The aim here is to find the strain along [001] under uniaxial stress at which the mean nearest-neighbour distance of GaAs (zinc blende) reaches 2.496 Å within 0.001 Å, using PBE calculations in VASP 6.6.1. Runs are available at -1.5, 0, +1.5 and +3 % and at no other settings, which means the setting in question can only be one of these.

The search begins at -1.5 %, where the result is 2.485 Å. It is known that stretching a crystal usually moves its atoms apart. With the current value too low, this pointed the search toward 0 %, and the run there gave 2.490 Å. A linear estimate from the last two results places the target near +1.8 %. The closest setting available is +1.5 %, where the value is 2.495 Å. Since the value is within the tolerance, the search ends at this run, having used three runs in total.